# A search over biaxial strain in the (001) plane for the wanted volume per atom of BaTi2PbO6 (Imm2)

The goal is a volume per atom of 12.75 Å³ for BaTi2PbO6 (Imm2), within 0.01 Å³. We look for the biaxial strain in the (001) plane that gives it. The runs use r2SCAN in the unnamed plane-wave code. The catch is that runs exist for -1.5, -1, -0.5 and 0 % and for nothing in between.

The first run is at 0 %. It gives 12.83 Å³.
The value came out too high. What we know is that stretching a crystal usually gives it more volume. So -0.5 % is the sensible next step. It gives 12.75 Å³.
That is close enough to the target. The search took two runs.